This page records a search for the share of Sb replaced by Bi that brings the volume per atom of ScSb (rock salt) to 25.81 Å³ (tolerance 0.09 Å³), using PBEsol as implemented in Quantum ESPRESSO 7.5. Runs can be carried out at 0, 25, 50, 75 and 100 % and at no other settings.

A first calculation at 100 % gives a value of 26.22 Å³.

With the first run at the outermost setting and its value too high, only settings on the opposite side are left to consider. The next run, at 75 %, gives 25.76 Å³.

As this lies within the tolerance around the target value, 25.81 Å³, the search stops here after two runs.

An interpolation between the runs places the exact target of 25.81 Å³ near 77.7 %.